Ge3SnSe2S2 (Imm2): which pressure gave the density we were after

The question was at which pressure the density of Ge3SnSe2S2 (Imm2) would reach 5.037 g/cm³, within 0.010 g/cm³, and we answered it with PBE calculations in CP2K 2026.2. Only the settings 0, 0.5, 1 and 2 GPa are admissible for the calculations.

The first run, at 0 GPa, gave 4.860 g/cm³. At this point the value was too low. We knew that pressure raises the density, so we moved to 0.5 GPa, which gave 4.985 g/cm³.

The direction was right but the step was too short. The next run, further on at 1 GPa, gave 5.032 g/cm³. That was within the tolerance, so we stopped there.

All of the runs from above are collected in the table below, first to last.

```
pressure (GPa),density (g/cm³)
0,4.860
0.5,4.985
1,5.032
```